Aim: among 12 films that contain platinum, find one with a surface energy of 0.832 J/m² (tolerance 0.070 J/m²). Each candidate is calculated in turn with PBEsol, using the unnamed plane-wave code.

Earlier calculations already give the mean nearest-neighbour distance of every candidate. Listed below.

```
candidate        crystal structure    film  mean nearest-neighbour distance (Å)
NiPt3Si4(010)               P2_1/m   8.8 Å                                 2.33
ZrPtGe2(010)                Pmn2_1  12.4 Å                                 2.59
GaPt(110)                    P2_13   3.5 Å                                 2.48
Pt2Bi3Sb(0001)                 R-3   4.0 Å                                 2.82
PtRh(10-10)                   R-3m   5.5 Å                                 2.61
Al2Pt(311)            antifluorite   3.6 Å                                 2.41
Mg2PtSn(0001)             P6_3/mmc   8.4 Å                                 2.71
ThPt2Si2(100)               P4/nmm   8.5 Å                                 2.53
Al3Pt2(10-10)                P-3m1   3.6 Å                                 2.46
TiNi2Pt2Mo(010)                 Cm   6.8 Å                                 2.52
PdPtSn8(100)                  C222  12.9 Å                                 2.70
LaPt2SiGe(010)                Pmm2   6.5 Å                                 2.57
```

For films that contain platinum, a larger mean nearest-neighbour distance has mostly gone with a lower surface energy in earlier results. This guides the choice here.

For Al3Pt2(10-10), taken first, the calculated surface energy is 2.131 J/m².

Since the last result is too high, tried Mg2PtSn(0001) (a larger mean nearest-neighbour distance, 2.71 Å) and got 0.984 J/m².

That is above the target. Moved to a larger mean nearest-neighbour distance with Pt2Bi3Sb(0001), at 2.82 Å. Result: 0.471 J/m².

Nothing found after three runs. The results and the guiding rule place the wanted mean nearest-neighbour distance between 2.71 Å and 2.82 Å. No candidate left untried lies there. Nearest was Mg2PtSn(0001), with 0.984 J/m².